Crystals that contain iron: screening by net spin moment per atom

Calculations with PBE in SIESTA are made, one candidate after another, to find which of 8 crystals that contain iron reaches a net spin moment per atom of 1.31 μB within 0.05 μB. All structures used here were first relaxed with LDA. Earlier calculations provide the density of states near the Fermi level for every candidate. These values are given in the following table.

| candidate | DOS within 0.2 eV of the Fermi level (states/eV per atom) |
|---|---|
| Ba2TaFeO6 (P4/mmm) | 0.248 |
| Fe3CoNiPd (P4mm) | 0.954 |
| LiFeS2 (P-3m1) | 0.831 |
| Fe2NiPdPt2 (Cm) | 0.863 |
| FeCoNiPt (P4mm) | 1.018 |
| FeNi (CsCl type) | 1.494 |
| HfTiFe2O6 (R3) | 0.493 |
| Fe2CoNi (Pmmm) | 1.159 |

For crystals that contain iron, previous results indicate that the net spin moment per atom is mostly larger where the density of states near the Fermi level is higher. The choice of the next candidate is based on this trend.

Starting with Fe2CoNi, one obtains a net spin moment per atom of 1.65 μB. The value lies above the target. The search therefore turns to Fe3CoNiPd, whose density of states near the Fermi level of 0.954 states/eV per atom is lower, and obtains 1.84 μB. The outcome for Fe3CoNiPd departs from what the density of states near the Fermi level would suggest, moving away from the target. With this in mind, the search is continued. Since the value is too high, LiFeS2 is calculated next, its density of states near the Fermi level (0.831 states/eV per atom) being lower. The result is 0.25 μB. A straight line through the preceding two results points to a density of states near the Fermi level of about 0.913 states/eV per atom. The candidate nearest this value is Fe2NiPdPt2 (0.863 states/eV per atom), for which 1.28 μB is obtained. This crystal is the one sought, and the search concludes after four runs.